The aim was to find the thickness of a film with (100) faces at which the mean nearest-neighbour distance of KCuS2 (Cmcm) reached 2.415 Å, within 0.001 Å. This was done with PBEsol calculations in VASP. Runs were possible at 5.4, 8.1, 10.8 and 13.5 Å and at no intermediate or further settings.

Starting at 8.1 Å, the first result was 2.399 Å. The value was too low. Since one run alone did not show which way to go, a second run followed at 13.5 Å, giving 2.414 Å. The result lay within the tolerance of the target, so the search for 2.415 Å was complete after two runs.